The aim is to find, among 8 crystals that contain platinum, one with a phonon-limited resistivity at 300 K of 9.7 μΩ cm, give or take 0.7 μΩ cm. Candidates are calculated one by one with r2SCAN in the unnamed plane-wave code. For every candidate, earlier calculations provide the Drude plasma energy, listed below.

| candidate | Drude plasma energy (eV) |
|---|---|
| Pt3Mo (I4/mmm) | 5.4 |
| Pt2Rh (I4/mmm) | 8.1 |
| YPt3 (Cu3Au type) | 5.0 |
| PtGe2 (Pnnm) | 4.3 |
| MgTaPt2 (P4/mmm) | 5.8 |
| PdPt (P4/mmm) | 7.7 |
| Al3NiCuPt (P4mm) | 6.3 |
| PtTeSe (P3m1) | 2.5 |

The choice is guided by a trend seen earlier for crystals that contain platinum: those with a higher Drude plasma energy tend to have a lower phonon-limited resistivity at 300 K.

1. For the first candidate, PtGe2, the calculated phonon-limited resistivity at 300 K is 27.8 μΩ cm.
2. Too high, so the next pick has a higher Drude plasma energy. That is Al3NiCuPt, at 6.3 eV, and it comes out at 12.1 μΩ cm.
3. Above target. Next is PdPt, chosen for its higher Drude plasma energy (7.7 eV), and it gives 9.6 μΩ cm.

That is a match, which ends the search after three runs.